### Search among crystals of two elements for a target minimum direct gap

Which of 12 crystals of two elements has a minimum direct gap of 1.600 eV, within 0.090 eV? I calculated the minimum direct gap with r2SCAN+D3(BJ) in GPAW, one candidate at a time. Values of the formation energy from earlier calculations are available for all candidates. They are listed here.

| candidate | formation energy (eV/atom) |
|---|---|
| MoS2 (P6_3/mmc) | −1.073 |
| BiS2 (C2/m) | −0.444 |
| MoS2 (R3m) | −1.073 |
| SrO (rock salt) | −3.033 |
| ZnSe (P4/nmm) | −0.636 |
| GeS2 (P4_2/nmc) | −0.457 |
| SnF4 (I4/mmm) | −2.657 |
| TeI2 (rutile) | −0.232 |
| GaN (zinc blende) | −0.651 |
| SiS2 (Ibam) | −0.814 |
| SbI3 (R-3) | −0.658 |
| MgSe (zinc blende) | −1.463 |

I relied on a trend seen in earlier results for crystals of two elements: where the formation energy is higher, the minimum direct gap mostly falls.

1. A first run for MoS2 (P6_3/mmc) gives 1.735 eV.
2. That is too high, so I turned next to a crystal with a higher formation energy: SiS2, whose formation energy is −0.814 eV/atom. It gives 3.446 eV.
3. Here the result for SiS2 went against the rule of thumb, away from the target. Since the formation energy does not settle it, the search continues. Since the result is too high, the next candidate has a higher formation energy. I chose BiS2 (−0.444 eV/atom), which gives 1.551 eV.

This is the crystal sought, with a value that matches 1.600 eV within the tolerance.